## A target effective electron mass among crystals of space group R-3m

The task is to find, among 15 crystals of space group R-3m, one with an effective electron mass of 0.21 mₑ, give or take 0.03 mₑ. Each candidate is calculated in turn with r2SCAN in GPAW 26.7.0. Previous work has computed the minimum direct gap for each candidate. The table collects these values.

```
candidate   minimum direct gap (eV)
LaTlS2                        2.870
Sc3Zn2InO8                    3.631
CsLaS2                        3.010
TlBiS2                        0.657
K2CaC2O6                      5.136
Zn2Al3InO8                    3.635
InAg7O4                       0.894
ScCuF4                        1.134
Sr2HgB2O6                     2.042
MgGeN2                        3.493
Sr3Ta2O8                      4.878
CsBiSe2                       1.722
NaAuBr2                       1.444
CaGeN2                        2.133
ZnSiN2                        3.433
```

The choice of candidates draws on a trend seen in crystals of space group R-3m. There, a larger minimum direct gap mostly goes with a larger effective electron mass. The first calculation is for K2CaC2O6. It yields 0.86 mₑ. The result is too high. The next pick is CsBiSe2, with a smaller minimum direct gap of 1.722 eV. It returns 0.20 mₑ. The result falls within the tolerance. This is the crystal the search set out to find.